The task is to find, among 8 crystals of space group P6_3/mmc, one whose band gap equals 2.13 eV within 0.02 eV. Each candidate is calculated in turn with PySCF 2.15.1 at the PBE0 level. Prior to these calculations, all structures were relaxed using PBE+D3(BJ).

Each candidate is listed with its mean atomic mass, which is known beforehand.

| candidate | mean atomic mass (u) |
|---|---|
| InTe | 121.2 |
| MoSe2 | 84.6 |
| InS | 73.4 |
| MoS2 | 53.4 |
| InSe | 96.9 |
| WSe2 | 113.9 |
| CuBr | 71.7 |
| WS2 | 82.7 |

For crystals of space group P6_3/mmc, a smaller band gap has mostly been found together with a higher mean atomic mass in earlier results, and candidates are chosen on this basis.

Starting with InS, the result is 2.21 eV. Too high a value calls for a higher mean atomic mass, and WS2, with 82.7 u, is calculated next, yielding 2.14 eV. The target, 2.13 eV, is met by this crystal, which is therefore the one sought.